**Adjusting pressure to reach a target volume per atom in KLuAg8Sb4 (C2/m)**

At which pressure does KLuAg8Sb4 (C2/m) have a volume per atom of 20.77 Å³, to within 0.10 Å³? Calculations with PBE in the unnamed plane-wave code are used to answer this. At present, the calculations can be carried out at 0, 1.5, 3, 4.5 and 6 GPa only.

At 3 GPa, the first result is 21.69 Å³. So far the result is too high. It is known that pressure lowers the volume per atom. Following this, the search moves to 4.5 GPa and obtains 21.23 Å³. From the last two runs, a straight line puts the target at about 6.0 GPa. Closest to that is 6 GPa, with a result of 20.82 Å³. With this result inside the tolerance, no further runs are needed.